Which of 9 films that contain oxygen has an electron affinity of 4.770 eV, within 0.080 eV? To answer this, the candidates are calculated one at a time with vdW-DF in SIESTA. Before these calculations, the structures were relaxed with PBE.

For each candidate, the band gap is already known from earlier calculations. The following table gives these values.

```
candidate        crystal structure    film  band gap (eV)
TiO2(001)                   rutile   5.9 Å          2.663
V2Cd2O7(110)                  C2/m  16.6 Å          2.565
Ba2CaMoO6(110)               Fm-3m  12.0 Å          2.004
AlGaO3(100)                   C2/m  11.8 Å          3.074
Al2O3(0001)                   R-3c   4.4 Å          3.393
LiTaO3(11-20)                  R3c  10.4 Å          3.424
BiVO4(110)                I4_1/amd  10.5 Å          2.513
MgGeO3(001)                   C2/c   7.7 Å          1.616
PbSbAsO6(11-20)               P312   5.2 Å          2.717
```

For films that contain oxygen, a larger band gap mostly goes with a smaller electron affinity. The search uses this as a guide. Ba2CaMoO6(110) is the first candidate. Its electron affinity is 2.794 eV. The result is too low. The next candidate is MgGeO3(001), with a smaller band gap of 1.616 eV. It gives 4.740 eV. So this crystal meets the target of 4.770 eV. The search stops.